We seek the biaxial strain in its plane for which the calculated minimum direct gap of HgPbSe2 (single layer) equals 0.440 eV within 0.008 eV. All runs use LDA in GPAW. The admissible settings are -1.5, -0.75, 0, +0.75 and +1.5 %, and no values between them are computed.

A first calculation at 0 % gives 0.383 eV. The value is too low. To learn which way it moves, a second run is made at +0.75 %, and the result is 0.336 eV. The last two results, joined by a straight line, meet the target at about -0.91 %. At -0.75 %, the available setting closest to this, the result is 0.418 eV. A linear estimate gives about -1.15 %. The next run uses the nearest available setting, -1.5 %, and yields 0.438 eV. This is within the tolerance, so the search ends.